Which pressure gives InGeSbTe4 (I-4m2) a mean nearest-neighbour distance of 2.95 Å, within 0.01 Å? Runs with r2SCAN in the unnamed code settle the question. Calculations are available only at the following settings: 0, 2, 4, 6 and 8 GPa.

Starting at 6 GPa, the value comes out as 2.88 Å. The value so far is too low. Since pressure usually brings the atoms closer together, the next run uses 2 GPa, which gives 2.95 Å. With this value inside the tolerance, the search is complete after two runs.